## Target in-plane stress of TaNbTe2S2 (P-6m2): search over biaxial strain in the (0001) plane

At which biaxial strain in the (0001) plane does the in-plane stress of TaNbTe2S2 (P-6m2) reach -2.410 GPa, within 0.400 GPa? This is determined by calculations with PBE+D3(BJ) in VASP. No settings other than -3, -1.5, +1.5 and +3 % were considered in the calculations.

The value obtained in the first run, at -3 %, is -3.848 GPa.

The next run used +1.5 %, which gave 2.554 GPa. This setting was chosen on the side indicated by physics, since more stretching needs more tensile stress and the preceding value was too low.

The last two runs, joined by a straight line, place the target at about -2.0 %. At -1.5 %, the nearest setting available, -2.396 GPa is obtained.

This value lies within the tolerance, so the search was concluded after three runs.